The shear strain between [001] and [010] at which the mean nearest-neighbour distance of Al2Ga2AsP3 (Amm2) equals 2.3753 Å within 0.0009 Å is sought. Calculations are carried out with SCAN in GPAW 26.7.0. Only the settings 0, +1.8, +3.6 and +5.4 % are available for runs.

Starting at 0 %, the first result is 2.3809 Å. Because the first run was placed at the end of the available range and its value was too high, the search is restricted to the settings on one side. The next run uses +1.8 %, and 2.3756 Å is obtained. The search therefore ends, the target of 2.3753 Å having been reached within the tolerance after two runs.